# Finding the pressure that gives C (diamond) the elastic constant C12 we want

To find the pressure at which the elastic constant C12 of C (diamond) comes to 169 GPa (within 2 GPa), I did a series of PET-OMAD-S calculations with UPET. Only 0, 4, 8 and 12 GPa are available as settings for these runs.

At 0 GPa, the first result was 156 GPa. After the first result came back too low at an end of the range, the search could only go one way. 8 GPa was next in line and returned 183 GPa.

The last two runs, joined by a straight line, point to roughly 3.9 GPa. I used 4 GPa, the closest available, and it gave 170 GPa. Since that falls inside the tolerance, no further runs were needed. In total it took three runs.